The mean nearest-neighbour distance of WMo3Te8 (Imm2) should come to 2.7256 Å, give or take 0.0005 Å. We vary the biaxial strain in the (010) plane and compute the mean nearest-neighbour distance with rev-vdW-DF2 in VASP. The available settings are -1.5, -1, -0.5 and 0 %. No other settings can be run.

Starting at 0 % yields 2.7320 Å.
So far the result is too high. We know that stretching a crystal usually moves its atoms apart. This points to -1 %, which gives 2.7259 Å.
This is within the tolerance, so the search ends.